We want to find the pressure at which CoCuAu (P3m1) has a volume per atom of 13.397 Å³, allowing 0.040 Å³ either way. Each run is a calculation with PBE in VASP. Runs are available at 0, 2.5, 5, 7.5 and 10 GPa and at no other settings.

We start at 5 GPa and get 13.609 Å³.

A value that is too high can be corrected with some basic physics: pressure lowers the volume per atom. So we move to 7.5 GPa. This gives 13.422 Å³. We are now close enough to the target of 13.397 Å³, and the search is complete after two runs.